The question here is at which pressure the lattice parameter a of Pb6Se5S (C2/m) comes to 7.5112 Å, to within 0.0090 Å. Calculations with PBE in GPAW 26.7.0 are used to find it. Calculations can be run only at the settings 0, 1, 2 and 4 GPa.

Our starting point is 0 GPa. There the result is 7.5621 Å. The result is too high. Physics helps with the next choice here: pressure usually shortens the lattice parameters. Following this, we move to 2 GPa, which gives 7.4657 Å.

A linear estimate from the last two runs points to about 1.1 GPa. The nearest setting we can use is 1 GPa, and it gives 7.5121 Å. This value is close enough to the target, so the search is finished.